For CdS (zinc blende), the biaxial strain in the (001) plane was sought at which the volume per atom equals 25.431 Å³ to within 0.080 Å³, using LAMMPS with Stillinger-Weber. No settings other than -1.2, 0, +1.2 and +2.4 % are accessible in the calculations.

The search was started at 0 %, where a value of 24.833 Å³ was obtained.

It is known that stretching a crystal usually gives it more volume. Because the current value is too low, +1.2 % was chosen next, and it yielded 25.219 Å³.

A straight line through the last two runs reaches the target at about +1.9 %. The nearest available setting, +2.4 %, gave 25.597 Å³.

It was found that 25.431 Å³ falls between the results for +1.2 % and +2.4 %, which are neighbouring settings, while neither result is within the tolerance. The search was therefore ended without a match. +2.4 % is the closest, at 25.597 Å³. A linear estimate places the target at about +1.9 %.

A complete list of the runs, in the order in which they were performed, is given in the table below.

```
strain (%)  volume per atom (Å³)
0                         24.833
1.2                       25.219
2.4                       25.597
```